Which of 15 crystals of two elements has a minimum direct gap of 8.66 eV, within 0.20 eV? To find out, the minimum direct gap is calculated with G0W0@PBE in VASP for one candidate at a time. The structures used here are those obtained from a preceding relaxation with r2SCAN+D3(BJ).

As a guide, the known mean atomic mass of each candidate is collected in the table that follows.

```
candidate         mean atomic mass (u)
LiCl (I4/mmm)                     21.2
SiS2 (Ibam)                       30.7
GaS (P-6m2)                       50.9
ZrS3 (P2_1/m)                     46.9
SnS2 (Ibam)                       60.9
LiCl (CsCl type)                  21.2
CdCl2 (R-3m)                      61.1
TeBr (C2/m)                      103.8
AsI3 (R-3)                       113.9
HgBr (I4/mmm)                    140.2
Se5S (P1)                         71.2
SiSe2 (Ibam)                      62.0
AuI (P4_2/ncm)                   161.9
PCl2 (P-1)                        34.0
HgI2 (Cmc2_1)                    151.5
```

In the search that follows, one guide is the trend seen earlier for crystals of two elements: where the mean atomic mass is higher, the minimum direct gap is mostly smaller.

Calculated first, ZrS3 has a minimum direct gap of 2.10 eV.

Below the target as it is, this result calls for a crystal with a lower mean atomic mass. The choice falls on LiCl (I4/mmm), with 21.2 u, which gives 8.59 eV.

That matches the target of 8.66 eV within the tolerance, so this is the crystal that was looked for.